**Searching crystals of space group P2_1/c for a crystal with the band gap I need**

Here 12 crystals of space group P2_1/c are screened for a band gap of 5.94 eV, with a tolerance of 0.10 eV, by calculating one candidate after the other with r2SCAN in the unnamed code.

The mean atomic mass is already known for every candidate and is listed below.

| candidate | mean atomic mass (u) |
|---|---|
| SnO2 | 50.2 |
| LaAs2 | 96.3 |
| WO3 | 58.0 |
| LiNbO3 | 29.6 |
| Ca3WO6 | 40.0 |
| H5ClO2 | 9.1 |
| KH3O2 | 12.4 |
| HfO2 | 70.2 |
| ZrO2 | 41.1 |
| Se | 79.0 |
| SnBr4 | 87.7 |
| TiO2 | 26.6 |

Among crystals of space group P2_1/c, earlier results indicate that a higher mean atomic mass usually goes with a smaller band gap. That trend is used to guide the search.

Starting with SnO2, the calculation gives 1.76 eV. The value falls short, so the next choice is H5ClO2, whose mean atomic mass of 9.1 u is lower. Its result is 5.90 eV. This is the crystal we were looking for, so the search stops here.